**Adjusting the strain along [001] under uniaxial stress to set the mean nearest-neighbour distance of K2O (antifluorite)**

To determine at which strain along [001] under uniaxial stress the mean nearest-neighbour distance of K2O (antifluorite) comes to 2.759 Å (within 0.001 Å), we performed a series of PBEsol calculations with VASP. Runs can be carried out only at -1.6, -0.8, 0, +0.8 and +1.6 %, with no intermediate settings.

Starting at 0 %, we obtain 2.749 Å.

It is known that stretching a crystal usually moves its atoms apart. As the value reached so far is too low, the search moves to the side this points to, where +1.6 % gives 2.759 Å. With this result inside the tolerance, the search stops, having taken two runs in total.